# Search among crystals with the rock-salt structure for a given Fermi velocity

Question: which of the 11 crystals with the rock-salt structure has a Fermi velocity of 10.112 ×10⁵ m/s, within 0.400 ×10⁵ m/s? The Fermi velocity is calculated with LDA in CP2K 2026.2, one candidate at a time.

Volume per atom of the candidates, from earlier calculations:

| candidate | volume per atom (Å³) |
|---|---|
| ZnTe | 22.31 |
| CuS | 13.57 |
| CuSe | 15.86 |
| HgTe | 26.72 |
| GeSb | 23.15 |
| CuO | 8.92 |
| InTe | 28.66 |
| BiSe | 27.50 |
| GeSn | 22.63 |
| ZrSi | 18.62 |
| CuTe | 19.55 |

Earlier results for crystals with the rock-salt structure show that those with a larger volume per atom mostly have a higher Fermi velocity. This guides the choice among the candidates. For CuS, the first candidate, the Fermi velocity is 8.238 ×10⁵ m/s. Below the target, so the choice moves to a larger volume per atom. CuSe (15.86 Å³) gives 8.855 ×10⁵ m/s. A straight line through the last two results puts the target at a volume per atom of about 20.53 Å³. Nearest among those left: CuTe (19.55 Å³), which gives 9.698 ×10⁵ m/s. Linear estimate from the last two results: volume per atom about 21.36 Å³. Closest remaining candidate: ZnTe, at 22.31 Å³. Result: 6.826 ×10⁵ m/s. Result for ZnTe: further from the target, against expectation from volume per atom. The search continues nonetheless. Since the last result is too low, the next candidate has a larger volume per atom: InTe, at 28.66 Å³, giving 10.347 ×10⁵ m/s. This crystal is the one sought, and the search ends.